Which biaxial strain in the (001) plane gives the wanted mean nearest-neighbour distance for La2AlNiO6 (P4/mmm)

The mean nearest-neighbour distance of La2AlNiO6 (P4/mmm) should come to 2.031 Å, within 0.001 Å. The question is which biaxial strain in the (001) plane achieves this. Runs with PBEsol in GPAW are used to find out. Only -1, -0.5, 0, +0.5 and +1 % can be used. Other settings are not available for runs.

The first run is at +1 %. It gives 2.043 Å.

The value so far is too high. It is known that stretching a crystal usually moves its atoms apart. The next setting is therefore +0.5 %. It gives 2.040 Å.

A linear estimate from the last two runs points to about -1.00 %. The closest setting that can be used is -1 %. The result there is 2.031 Å.

This is within the tolerance. The search ends.